Among 15 crystals of four elements, I searched for one with a mean nearest-neighbour distance within 0.0300 Å of 2.3631 Å, calculating the candidates one at a time with PBEsol in the unnamed plane-wave code. The known mean atomic mass of the candidates is as follows.

```
candidate	structure	mean atomic mass (u)
Sc2AlBP4	Cm	31
NbAlCN	P3m1	36
Si3Ge4SnC8	Fmm2	37
Sr2NbInO6	Fm-3m	48
BaLa2HfO6	P4/mmm	69
AlGaHgSe4	I-4	88
ScAlAsN	P3m1	40
Si4GeSn2C	Pm	54
GaIn4Sb3As2	R3m	104
Tl4TeC2S	R3m	125
Li4NbCu3O8	C2/m	27
La2Co2Se2O3	I4/mmm	67
CoNiMo6B6	C2/m	54
FeCoRuGe	F-43m	72
Zr2Hf2SnSe10	R-3m	97
```

For crystals of four elements, earlier results indicate that a higher mean atomic mass mostly goes with a larger mean nearest-neighbour distance, and I chose the candidates with this in mind. The first candidate is Zr2Hf2SnSe10, and its mean nearest-neighbour distance comes out as 2.6951 Å. The result lies above the target, so the next candidate was Si4GeSn2C, with a lower mean atomic mass of 54 u. Its result is 2.2030 Å. That is too low, so I turned next to a crystal with a higher mean atomic mass: FeCoRuGe, whose mean atomic mass is 72 u. It gives 2.5105 Å. The linear estimate from the last two results is a mean atomic mass of about 63 u. Among the remaining crystals, La2Co2Se2O3 with 67 u is nearest, and its result is 2.2901 Å. Too low, so I looked for a higher mean atomic mass and took BaLa2HfO6 (69 u). The result is 2.3669 Å. This crystal is the one I was looking for.